# Matching a required Debye temperature within crystals that contain tantalum

Among 12 crystals that contain tantalum, one with a Debye temperature of 200.0 K, within 10.0 K, is sought. Calculations use PET-OMat-S in UPET 0.3.1, one candidate per run.

The mean atomic mass of each candidate is already known and is listed below.

| candidate | mean atomic mass (u) |
|---|---|
| HfTaC2 (P-4m2) | 95.87 |
| TaNi6W (P-6m2) | 89.62 |
| BaTaO3 (cubic perovskite) | 73.26 |
| Ta3Fe (Fm-3m) | 149.67 |
| TaNb (P4/nmm) | 136.93 |
| Ta3NbV2N6 (P-6) | 68.47 |
| HfTa3C4 (P4/mmm) | 96.17 |
| Ta3Nb2Ru5 (P2/m) | 123.40 |
| TaVWC2 (R3m) | 87.95 |
| TaV2W (Heusler) | 116.67 |
| Ta3NbSi4 (Pmmm) | 93.51 |
| Ta2V2Si4As3P (I4mm) | 69.32 |

Among crystals that contain tantalum, mean atomic mass and Debye temperature mostly move in opposite directions in earlier results: a higher mean atomic mass goes with a lower Debye temperature. The search uses this.

First run: BaTaO3, giving 427.0 K. To bring the value down, a crystal with a higher mean atomic mass is taken: TaV2W, at 116.67 u. Its result is 206.3 K. This crystal meets the target of 200.0 K within tolerance. The search ends after two runs.